Searching crystals that contain nitrogen for a given refractive index

The runs below search 8 crystals that contain nitrogen for one whose refractive index is 2.198, allowing 0.020 either way. Each run covers one candidate and uses r2SCAN+D3(BJ) in the unnamed plane-wave code. All crystal structures in this set come from an earlier relaxation with PBEsol. Previous calculations provide the band gap of each candidate. They are summarised in the table below.

\begin{tabular}{lrr}
\hline
candidate & structure & band gap (eV) \\
\hline
ZrHfSi3GeN8 & Pm & 2.62 \\
HfSi3Ge2N8 & Pm & 3.15 \\
Si3N4 & Fd-3m & 4.01 \\
Ge3N4 & Fd-3m & 2.66 \\
Sc3Al2InN6 & Cm & 1.61 \\
Hf3N4 & Fd-3m & 1.27 \\
Zr2HfSi3N8 & Pm & 2.39 \\
Sc3InN4 & R-3m & 1.04 \\
\hline
\end{tabular}

Within crystals that contain nitrogen, previous results show an opposite trend between the two properties: as the band gap increases, the refractive index mostly decreases. The next candidate is chosen with this in mind. The search starts with ZrHfSi3GeN8, whose refractive index turns out to be 2.306. To bring the result down, the search picks a crystal with a larger band gap: Ge3N4 (2.66 eV). It gives 2.521. With Ge3N4, the result went the wrong way. This shows that the band gap is not the only factor, and the search continues from here. To bring the result down, the search picks a crystal with a larger band gap: Si3N4 (4.01 eV). It gives 2.217. This crystal meets the target of 2.198, which ends the search.